At which strain along [110] under uniaxial stress does the mean nearest-neighbour distance of CdTe (zinc blende) reach 2.8080 Å, within 0.0004 Å? This section answers the question with PBEsol calculations in VASP 6.6.1. Calculations are available at -1.6, -0.8, 0, +0.8 and +1.6 % and at no other settings.

The first run, at 0 %, gives 2.8117 Å.

To correct a value that is too high, we use the fact that stretching a crystal usually moves its atoms apart. This leads to −0.8 %, and the run gives 2.8080 Å.

This meets the tolerance, and the search finishes.